**Finding the biaxial strain in the (100) plane at which ScAl3N4 (Cm) reaches a target volume per atom**

We look for the biaxial strain in the (100) plane at which ScAl3N4 (Cm) has a volume per atom of 11.444 Å³. A difference of 0.020 Å³ is allowed. The runs use r2SCAN in VASP. The available settings are -1, 0, +1 and +2 %. Runs at any other setting are not possible.

At 0 %, the first run gives 11.335 Å³.

The last run gives a value that is too low. The next setting follows from the fact that stretching a crystal usually gives it more volume. It is +2 %, and it gives 11.546 Å³.

A linear estimate puts the target at about +1.0 %. We choose the nearest setting, +1 %. The run gives 11.447 Å³.

The result lies within the tolerance of the target value. We stop.